# Film height of NbWS4 (single layer) as a function of biaxial strain in its plane

PBE calculations in VASP 6.6.1 locate the biaxial strain in its plane that gives NbWS4 (single layer) a film height of 3.094 Å, within 0.005 Å. We can run calculations only at 0, +1, +2 and +4 %.

At 0 %, the first run yields 3.142 Å.

The search opens at the extreme end of the range, and the result there is too high. That leaves settings on one side only. We run +1 % next and obtain 3.119 Å.

The linear estimate from the last two runs puts the target near +2.1 %. We run the closest setting, +2 %, and get 3.095 Å.

That meets the target of 3.094 Å within the tolerance, and the search stops.